A target formation energy sought within crystals of four elements

From a set of 11 crystals of four elements, a crystal with a formation energy of -0.3328 eV/atom (tolerance 0.0400 eV/atom) is sought. The calculations are carried out with PBE+D3(BJ) in GPAW, for one candidate at a time.

Earlier calculations provide the volume per atom for every candidate, as given in the following table.

\begin{tabular}{lrr}
\hline
candidate & structure & volume per atom (Å³) \\
\hline
ZrSb2H2O6 & P-3m1 & 15.21 \\
Bi2TeSeS & Pm & 28.90 \\
TiTaSe2S2 & C2/m & 19.66 \\
ScSbTeSe2 & R3m & 26.10 \\
GaAuTeSe & P-3m1 & 24.65 \\
W3SnTe4S4 & P3m1 & 21.66 \\
AlGa2InSe4 & P3m1 & 25.67 \\
WMo3Se2S6 & P3m1 & 17.85 \\
Ga4TeSe2S & P2/m & 25.25 \\
Bi5AsTe3Se3 & P3m1 & 29.70 \\
HfReSeS3 & P3m1 & 19.93 \\
\hline
\end{tabular}

For crystals of four elements, previous results show a tendency for the formation energy to be higher where the volume per atom is larger. This is used to guide the search.

The search begins with TiTaSe2S2, for which the calculated formation energy is -1.1412 eV/atom. Too low. The search turns to Bi2TeSeS, whose volume per atom of 28.90 Å³ is larger, and finds -0.3391 eV/atom. The deviation from the target is within the tolerance, which identifies this crystal as the one sought.